Problem: 10 films that contain platinum are candidates for a density of states near the Fermi level of 0.996 states/eV per atom, within 0.060 states/eV per atom. We calculate them one by one with PBE in VASP.

From earlier calculations, the candidates have the following values of mean nearest-neighbour distance.

```
candidate      crystal structure    film  mean nearest-neighbour distance (Å)
Pt2Ir(001)                  Immm   4.2 Å                                2.706
Pd3Pt2(100)                 C2/m  12.1 Å                                2.729
FeNiPtMo(110)               P4mm   5.7 Å                                2.535
NiPtSi(110)                I-4m2   3.9 Å                                2.369
Al2NiPt(100)              Pmn2_1   4.1 Å                                2.487
PtSi(010)                   Pnma   9.1 Å                                2.396
PtMo(100)                   Pmma   9.0 Å                                2.674
Ni3Pt(001)                  C2/c   5.5 Å                                2.488
Ni4Pt3(100)                 C2/m  16.0 Å                                2.529
Pt3Te4(10-11)               R-3m   6.9 Å                                2.620
```

Guide: in earlier results for films that contain platinum, the density of states near the Fermi level is mostly higher where the mean nearest-neighbour distance is larger.

1. We start with Pt2Ir(001): 2.718 states/eV per atom.
2. The result is above the target, so we move to a smaller mean nearest-neighbour distance and take PtSi(010), at 2.396 Å. Result: 0.373 states/eV per atom.
3. The last two results, on a straight line, meet the target at a mean nearest-neighbour distance of about 2.478 Å. Nearest among those left: Al2NiPt(100), 2.487 Å, giving 0.527 states/eV per atom.
4. Since the value is too low, FeNiPtMo(110) follows, its mean nearest-neighbour distance being larger at 2.535 Å. It yields 1.018 states/eV per atom.

This crystal meets the tolerance and ends the search.